Which of 12 crystals that contain lithium has a band gap of 1.897 eV, within 0.100 eV? The band gap is calculated for one candidate at a time with PBE in the unnamed code. Earlier calculations give the following mean nearest-neighbour distances for the candidates.

```
candidate      structure  mean nearest-neighbour distance (Å)
LiInTe2              R3m                                2.758
Li6MnCl8           Fm-3m                                2.561
NaLiSe      half-Heusler                                2.811
LiAl3         Cu3Au type                                2.846
Li2GeSeS2             Cc                                2.307
LiTaO3              Cmcm                                1.915
KLiPdBr4            Pmmm                                2.700
LiY6Ag             P-6m2                                3.362
Li2BiAsF12           P-1                                1.912
LiNbSbHO6             R3                                1.760
K5LiS6              Amm2                                2.598
LiCuO2              C2/m                                1.925
```

Candidates are selected according to a trend among crystals that contain lithium: earlier results show that a larger mean nearest-neighbour distance mostly goes with a smaller band gap.

1. LiAl3 is taken first and gives 0.000 eV.
2. Too low, so the search turns to a smaller mean nearest-neighbour distance, choosing Li2GeSeS2 (2.307 Å), which gives 1.914 eV.

This meets the target of 1.897 eV within the tolerance, so the crystal is the one looked for.